Using PBEsol in Quantum ESPRESSO, we search for the pressure that gives Pb2SeS (R-3m) a maximum zone-centre phonon frequency without LO shift of 192.2 cm⁻¹, within 0.4 cm⁻¹. Only the settings 0, 0.5, 1 and 2 GPa were available for the calculations.

Our first run is at 0 GPa, and it comes out at 189.1 cm⁻¹.

Because the starting setting was already at the edge of the range, a result that is too low leaves the search with only one direction to move in. Trying 1 GPa next gives 193.3 cm⁻¹.

The target lies between the results at 0 GPa and 1 GPa, so we try 0.5 GPa, which lies between them. It gives 191.2 cm⁻¹.

Neither 0.5 GPa nor 1 GPa brings the result within the tolerance, although the target of 192.2 cm⁻¹ lies between the two, and no setting sits between them. The best we can do is 0.5 GPa, which gives 191.2 cm⁻¹. Drawing a straight line between the two results, the target would be reached at about 0.74 GPa.